### Biaxial strain in the (010) plane as a route to a target volume per atom in WMoN2 (Pmma)

Calculations with PET-OMat-S in UPET are used to find the biaxial strain in the (010) plane at which WMoN2 (Pmma) has a volume per atom of 10.435 Å³. A deviation of up to 0.020 Å³ is accepted. The search is limited to the settings -1.2, 0, +1.2 and +2.4 %, since runs are possible there and nowhere else.

The first setting is 0 %, and it gives 10.121 Å³. So far the result is too low. It is known that stretching a crystal usually gives it more volume. This points to +2.4 % as the next setting, which gives 10.444 Å³. This is within the tolerance. The search is complete. Interpolated between the runs, 10.435 Å³ itself lies at about +2.33 %.